The search covers 13 crystals of four elements and looks for a band gap of 6.02 eV ± 0.20 eV. Each candidate gets its own HSE06 calculation in VASP 6.6.1. Structure relaxation precedes these calculations and uses LDA. The mean atomic mass of each candidate, known beforehand, appears below.

```
candidate            mean atomic mass (u)
LaLuAl2O6 (R32)                     46.38
MgHf2ZnO6 (R3)                      54.27
ScAl2GaO6 (R3)                      26.46
ZrHf2Pb3O9 (P4/mmm)                 80.92
TiPbBi2O6 (R3)                      76.90
Sr2ZrHfO6 (I4/m)                    54.09
ScAlGa2O6 (R3)                      30.74
Ga3In2AuSb6 (P3m1)                 113.86
MgZnGe2O6 (R3)                      33.09
Ba2ZrSnO6 (Fm-3m)                   58.06
Cd3HgTe3S (R3m)                    119.08
LiLaTi2O6 (Pmm2)                    33.76
Rb4WSeO6 (P3)                       58.39
```

Earlier results on crystals of four elements guide the selection. Where the mean atomic mass is higher, the band gap is mostly smaller. The search begins with LaLuAl2O6, whose band gap is 6.76 eV. That is too high, so the next candidate has a higher mean atomic mass: Ba2ZrSnO6, at 58.06 u. It gives 6.11 eV. That is within the tolerance, so this crystal is the one sought. The search stops here.